# Solving for pressure at a prescribed density of BeAl (WC type)

Question: at which pressure does the density of BeAl (WC type) reach 2.42 g/cm³, within 0.01 g/cm³? Answered by calculations with LDA in GPAW 26.7.0. Restriction: the setting is limited to 0, 2, 4, 6 and 8 GPa.

The first run is at 6 GPa and gives 2.55 g/cm³. Result so far: too high. Known relation: pressure raises the density. Next setting accordingly: 4 GPa. Value: 2.51 g/cm³. By a straight line through the last two points, the target lies at about -0.5 GPa. Next run at 0 GPa, the nearest possible setting, gives 2.42 g/cm³. The target is 2.42 g/cm³, and this result is within the tolerance. Total: three runs.